I searched 12 crystals of space group Imm2 that contain arsenic for a formation energy of -0.157 eV/atom, allowing 0.009 eV/atom either way, calculating one candidate at a time with PBE in GPAW 26.7.0.

For reference, this table shows the volume per atom of each candidate from earlier calculations.

```
candidate	volume per atom (Å³)
In3SbAs2	31.52
Al3SbAs2	25.60
AlGa2As3	23.86
Al2In6Sb2As5P	29.07
Ga3SbAsP	24.90
Nb3AsP2	16.53
AlGa2As2P	22.91
AlGa4As5	23.91
GaIn2Sb2As	31.69
Al2InAs2P	24.39
AlIn2AsP2	25.30
Ga3SbAs2	25.89
```

I chose candidates using a trend from earlier results for crystals of space group Imm2 that contain arsenic. Within this group, a larger volume per atom is mostly accompanied by a higher formation energy. For the first candidate, In3SbAs2, I obtained -0.201 eV/atom. To bring the value up, I turned to a crystal with a larger volume per atom. That was GaIn2Sb2As, at 31.69 Å³, which gave -0.161 eV/atom. Since this result is within the tolerance, I stopped here. This is the crystal the search was for.